**Biaxial strain in the (0001) plane as a means to set the band gap of ZrHf2Se2S4 (P3m1)**

We determine, with PBE+D3(BJ) in VASP 6.6.1, the biaxial strain in the (0001) plane at which ZrHf2Se2S4 (P3m1) attains a band gap of 0.571 eV to within 0.010 eV. Calculations are available only at -1, -0.5, 0, +0.5 and +1 %.

The run at 0 % returns 0.425 eV. Too low, but the trend is not yet known. A second run at -1 % yields 0.274 eV.

A linear estimate from the last two runs points to about +0.97 %. We run the nearest setting, +1 %, and obtain 0.567 eV. With this result within tolerance, the search for 0.571 eV ends.

Runs are summarized below in the sequence in which they were carried out.

| strain (%) | band gap (eV) |
|---|---|
| 0 | 0.425 |
| -1 | 0.274 |
| 1 | 0.567 |